# Finding the biaxial strain in the (001) plane that gives GaAs (zinc blende) the wanted strain normal to the plane

Using VASP 6.6.1 with r2SCAN, I searched for the biaxial strain in the (001) plane at which the strain normal to the plane of GaAs (zinc blende) comes to 2.68 %, within 0.30 %. The runs are limited to the following settings: -3, -1.5, +1.5 and +3 %.

At +1.5 % the result is −1.30 %. A crystal that is stretched in a plane usually gets thinner across it. Given that the value is too low, −1.5 % is the sensible next setting, and it gives 1.31 %. Drawing a straight line through the last two results puts the target near −3.1 %. I ran the nearest setting, −3 %, and got 2.58 %. That is within the tolerance, so the search stops here.